## Screening of crystals that contain gallium for a target band gap

I wanted to find out which of 9 crystals that contain gallium had a band gap of 1.26 eV, within 0.10 eV. The candidates were calculated one at a time with OFR2 in VASP. The crystal structures used here had been relaxed beforehand with r2SCAN. Before the search began, the mean atomic mass of each candidate was known. It is given below.

| candidate | structure | mean atomic mass (u) |
|---|---|---|
| ScGa11Ge6O30 | P1 | 36 |
| GaInAs2 | Imma | 84 |
| Al2Ga5As4P3 | R3m | 57 |
| GaInAs2 | Fd-3m | 84 |
| Ga4In3TlC6 | Pm | 64 |
| TaGaO4 | C2/m | 52 |
| Sc4Ga2Ge3O15 | Cc | 32 |
| Sc7Ga5Ge6O30 | P1 | 33 |
| LuGa5Co | P4/mmm | 83 |

Earlier results showed a trend for crystals that contain gallium: those with a higher mean atomic mass mostly had a smaller band gap. This guided which candidate was tried.

The first calculation was for LuGa5Co, and the result was 0.00 eV. Because the result was too low, the search turned to a lower mean atomic mass. Ga4In3TlC6, with a mean atomic mass of 64 u, gave 0.00 eV. Since the result was below the target, I moved to a lower mean atomic mass and took TaGaO4 (52 u). This gave 4.21 eV. A straight line through the last two results put the target at a mean atomic mass of about 60 u. Of the remaining candidates, Al2Ga5As4P3 came closest, with 57 u, and it gave 1.22 eV. This was the crystal that was being looked for, so the search ended.